The question is which of 10 crystals that contain zinc has a volume per atom of 15.86 Å³, within 0.60 Å³. We calculate the volume per atom one candidate at a time with PBEsol in VASP. For reference, the known values of mean atomic mass are:

```
candidate          mean atomic mass (u)
ZnAg3 (Imm2)                      97.25
HfZnCu2O4 (P-3m1)                 54.37
Mg3Zn2CdS6 (C2)                   42.37
MgZn3O4 (P-43m)                   35.56
MgZnO2 (Pm)                       30.42
ZnPbBi2 (P4/mmm)                 172.63
ZnPt6Sn (Fm-3m)                  169.32
V2Zn3Al3 (C222)                   47.37
MgZnHg2S4 (P3m1)                  77.39
Cs2ZnCl4 (P2_1/m)                 67.57
```

Among crystals that contain zinc, those with a higher mean atomic mass mostly have a larger volume per atom as well, judging by earlier results. That shapes which candidate we try.

Our first run is on ZnPbBi2, which gives 26.85 Å³. Too high. Next is ZnAg3, whose mean atomic mass is lower at 97.25 u, and it gives 15.96 Å³. Done. ZnAg3 gives 15.96 Å³, close enough to 15.86 Å³, and it took two runs.